### Picking a crystal by density from crystals of three elements

Question: which of the 8 crystals of three elements has a density of 8.2 g/cm³, within 0.2 g/cm³? I calculate the density with SevenNet-0 in SevenNet, one candidate at a time. The mean atomic mass of each candidate, known before the search:

```
candidate,mean atomic mass (u)
Si3CO8 (C2),18.7
LiGaS2 (R3m),35.2
Zr4Co7Ge6 (Im-3m),71.4
HfCoB (P-62m),82.7
Ti2AlN (P6_3/mmc),34.2
MnCr2O4 (spinel),31.8
MgZn7O8 (P3m1),38.1
Er2Al3Cu (R-3m),79.8
```

For crystals of three elements, earlier results suggest that the density is mostly higher where the mean atomic mass is higher. I pick candidates on that basis.

Run 1 is Si3CO8, giving 2.5 g/cm³.

Since the value is too low, I pick Zr4Co7Ge6, whose mean atomic mass is higher at 71.4 u. Result: 8.2 g/cm³.

This crystal meets the target of 8.2 g/cm³, and the search is over.